Finding a crystal with the wanted mean nearest-neighbour distance among crystals of space group P2/c

We have 13 crystals of space group P2/c and want the one whose mean nearest-neighbour distance is 1.92 Å, give or take 0.01 Å. Using SevenNet-l3i5 in SevenNet 0.13.0, we compute the mean nearest-neighbour distance candidate by candidate.

The table below gives the mean atomic mass of each candidate, which is known beforehand.

```
candidate,mean atomic mass (u)
ZrTiO4,33.85
SnSiO3,38.96
NbGaO4,37.77
NdTaO4,64.86
AlGaCu2O4,35.97
ScNbO4,33.64
LuTaO4,69.99
Mg2SO4,20.67
GdTaO4,67.03
Ta3NbC4,85.47
TaInO4,59.96
LuNbO4,55.31
ZnWO4,52.20
```

Earlier results for crystals of space group P2/c show that those with a higher mean atomic mass mostly have a larger mean nearest-neighbour distance. We use this to guide the choice. We begin with NdTaO4, which gives 2.01 Å. Above the target, so we choose ZnWO4, whose mean atomic mass of 52.20 u is lower, and obtain 1.92 Å. That is within the tolerance, so the search is over.